The question here is at which pressure the effective electron mass of MgSn3O4 (P4mm) reaches 0.396 mₑ, within 0.005 mₑ. We answer it with rev-vdW-DF2 calculations in VASP. The available settings are limited to 0, 0.5, 1 and 2 GPa.

Starting at 0 GPa, the result is 0.494 mₑ. The value from the first run, made at one end of the range of settings, is too high. The remaining candidates all lie on one side of it. Taking 1 GPa next, we get 0.437 mₑ. A straight line through the last two runs reaches the target at about 1.72 GPa. The nearest setting available is 2 GPa, which gives 0.399 mₑ. That is within the tolerance, so the search ends here.